Searching crystals of three elements for a wanted effective electron mass

Among 13 crystals of three elements, we looked for one with an effective electron mass of 0.7 mₑ, within 0.1 mₑ. The effective electron mass was calculated with r2SCAN in GPAW, candidate by candidate.

We started from earlier results. The table gives the band gap for each candidate.

| candidate | band gap (eV) |
|---|---|
| Si2SnO6 (C2/c) | 4.1 |
| NaSbN2 (R-3m) | 2.3 |
| SnSiO4 (I4_1md) | 3.3 |
| Ca2Br3Cl (Pm) | 5.1 |
| ZrGeO4 (I-4m2) | 3.6 |
| TaPO5 (C2/c) | 4.1 |
| CaCd2P2 (P-3m1) | 1.3 |
| Be4HgTe5 (I-4) | 2.2 |
| Zr3HfO8 (Amm2) | 4.7 |
| GaAlN2 (R-3m) | 2.9 |
| AlGa3Sb4 (P3m1) | 0.5 |
| LiSbF6 (R-3) | 6.5 |
| CsPbBr3 (cubic perovskite) | 2.0 |

Earlier results for crystals of three elements showed a pattern. Those with a larger band gap mostly had a larger effective electron mass. This guided the choice.

CaCd2P2 was calculated first. The effective electron mass was 0.1 mₑ. The result was below the target. We chose ZrGeO4, whose band gap was larger at 3.6 eV. It gave 0.6 mₑ. That result lay within the tolerance. This was the crystal looked for, found after two runs.